**Biaxial strain in the (110) plane as a control on the band gap of SiO2 (I-4)**

We search for the biaxial strain in the (110) plane that brings the band gap of SiO2 (I-4) to 7.48 eV, with a tolerance of 0.01 eV. Each run uses HSE06@PBE in GPAW. Structure relaxation was done separately, with PBE, before these runs. The choice of settings is limited to -1.5, -0.75, 0, +0.75 and +1.5 %.

The first run, at 0 %, gives 7.44 eV. The result falls short of the target. A second run at +1.5 % is needed to see the trend, and it yields 7.33 eV. A straight line through the last two points hits the target at about -0.55 %. At -0.75 %, the closest available, we obtain 7.49 eV. This meets the target of 7.48 eV within the tolerance, and the search stops.